# An effective electron mass target and a screen of crystals of space group Pm that contain oxygen

The question is which of 12 crystals of space group Pm that contain oxygen has an effective electron mass of 0.407 mₑ, within 0.030 mₑ. The effective electron mass is calculated with PBE in SIESTA, one candidate at a time. Before these runs, all structures were relaxed with PBEsol.

Earlier calculations give the minimum direct gap of every candidate, listed below.

```
candidate  minimum direct gap (eV)
BaTi2PbO6                    1.992
BaHf2PbO6                    3.965
HfSi2GeO8                    1.839
BaZr2PbO6                    3.466
Lu3AlO6                      2.115
Na2H2SO                      3.245
K2H2SO                       3.266
WSnO5                        0.830
Ta3NbO10                     2.721
AlIn3O6                      0.807
K2TaNbO6                     2.130
Mg3Cd5O8                     0.643
```

Earlier results for crystals of space group Pm that contain oxygen show that those with a larger minimum direct gap mostly have a larger effective electron mass, which helps guide the choice. Starting with HfSi2GeO8, the result is 0.562 mₑ. Too high. Moving to a smaller minimum direct gap, the next candidate is WSnO5 at 0.830 eV, giving 0.435 mₑ. With that, the search is over, since this crystal meets the target within tolerance.